For ScInCdO4 (R3m), I searched for the pressure that brings the density to 6.082 g/cm³ ± 0.020 g/cm³. All runs used PBEsol in VASP 6.6.1. My runs are restricted to a fixed set of settings, namely 0, 2.5, 5, 7.5 and 10 GPa.

At 10 GPa, the first result was 6.174 g/cm³. At this point the result is too high. I know that pressure raises the density, so the next setting to try is 7.5 GPa. It gave 6.091 g/cm³. The result lies within the tolerance of the target, so no further runs are needed.